For CrAgS2 (R3m), the strain along [0001] under uniaxial stress is varied until the uniaxial stress equals 0.995 GPa within 0.200 GPa. Each run is a PET-OMat-S calculation in UPET 0.3.1. Calculations can be carried out for -2, -1, +1 and +2 % only, and at no other setting.

The first run, at -2 %, gives -2.358 GPa. Value so far: too low. Known behaviour: more stretching needs more tensile stress. Next setting: -1 %, result -1.158 GPa. By a linear estimate, the target lies at about +0.8 %. Running at the nearest available setting, +1 %, gives 1.074 GPa. This meets the target. Final setting: +1 %. Final value: 1.074 GPa. Runs used: three runs.